For ZrHfN2 (P4/nmm), the biaxial strain in the (001) plane required to bring the in-plane stress to −14.8 GPa, within 1.0 GPa, was established by a series of PBE calculations with VASP 6.6.1. The available settings are restricted to -2, -1, +1 and +2 %.

At −1 %, a value of −6.6 GPa was obtained. The value obtained so far was too high. Since more stretching needs more tensile stress, the search moved to −2 %, which gave −14.3 GPa. Agreement within the tolerance was thereby reached after two runs, and the search was ended.